Calculations with PET-MAD-S 1.6, done in UPET 0.3.1, are used to find the biaxial strain in the (100) plane at which the in-plane stress of ZrHfGe2O8 (P2) comes to -1.150 GPa, within a tolerance of 0.200 GPa. For reference, the available settings are -1, -0.5, +0.5 and +1 %, and no others.

A first run is made at +0.5 %. The result is 1.154 GPa. The current value is too high. From physics, more stretching needs more tensile stress, so the search steps to -1 %. This gives -2.225 GPa.

A straight line through the last two runs reaches the target at about -0.52 %. The nearest available setting is -0.5 %, which gives -1.084 GPa. The result meets the target within the tolerance, which ends the search after three runs.

All runs described so far appear in the following table, in the order they were carried out.

```
strain (%)  in-plane stress (GPa)
0.5                         1.154
-1                         -2.225
-0.5                       -1.084
```